To find the biaxial strain in the (0001) plane at which the lattice thermal conductivity at 300 K of ScAlN2 (R-3m) comes to 29.03 W/(m K) (within 0.60 W/(m K)), I did a series of PBEsol calculations with VASP. For the setting itself, the options are limited to -1.6, -0.8, 0, +0.8 and +1.6 %.

Starting at 0 %, the calculation gave 26.11 W/(m K). The value was below the target, so I added a run at +1.6 % to see the direction. That gave 19.94 W/(m K). The last two runs, joined by a straight line, point to roughly -0.76 %. I used -0.8 %, the closest available, and it gave 29.34 W/(m K). With that, the target of 29.03 W/(m K) is met within the tolerance, and the search is done.